### Tuning the effective hole mass of V2Zn2O7 (C2/m) through the biaxial strain in the (001) plane

At which biaxial strain in the (001) plane does the effective hole mass of V2Zn2O7 (C2/m) come to 1.983 mₑ, within 0.020 mₑ? This is determined here by calculations with HSE06, carried out in VASP 6.6.1. Runs can be performed at -4.5, -3, -1.5 and 0 %, and at no settings in between.

A first calculation at 0 % returns 1.895 mₑ. The opening run sat at one end of the available settings, and the value it produced was too low. The remaining candidates all lie on one side, so −1.5 % comes next. Its result is 1.978 mₑ. The value is close enough to the target, and the search ends after two runs.